We are looking for a crystal with a minimum direct gap of 6.0 eV, give or take 0.2 eV, among 12 crystals that contain silicon. Each candidate is calculated in turn with r2SCAN, using VASP 6.6.1. The crystal structures had been relaxed beforehand with PBE. For guidance, the known mean atomic mass of each candidate:

| candidate | mean atomic mass (u) |
|---|---|
| ZrSiSn2O8 (C2/m) | 40.39 |
| TiNiSi (half-Heusler) | 44.88 |
| TiSiO4 (Pnc2) | 23.32 |
| Ag2SiPbS4 (C2/m) | 72.41 |
| Ru2SiGe (P2_1) | 75.71 |
| K2Si2Pb2O7 (P-3) | 50.83 |
| Si10GeSn (Cm) | 39.35 |
| Si5GeN8 (R-3m) | 23.22 |
| SiO2 (P4_32_12) | 20.03 |
| Mg4Si2GeSnN8 (P1) | 28.55 |
| Si4GeC5 (Cm) | 24.50 |
| Na2Si2O5 (Ccc2) | 20.24 |

Previous results suggest that, for crystals that contain silicon, the minimum direct gap is mostly smaller where the mean atomic mass is higher. Candidates are picked with this in mind.

First up is K2Si2Pb2O7, which gives 3.7 eV. Since that is too low, TiSiO4 is run next for its lower mean atomic mass (23.32 u). It gives 3.1 eV. The rule of thumb fails for TiSiO4, whose result is further off than before. So more than mean atomic mass is at work here. Carrying on. Since that is too low, Na2Si2O5 is run next for its lower mean atomic mass (20.24 u). It gives 5.0 eV. As the result is below the target, the next candidate should have a lower mean atomic mass. SiO2, at 20.03 u, comes out at 6.1 eV. This crystal meets the target of 6.0 eV, so no further candidates need checking.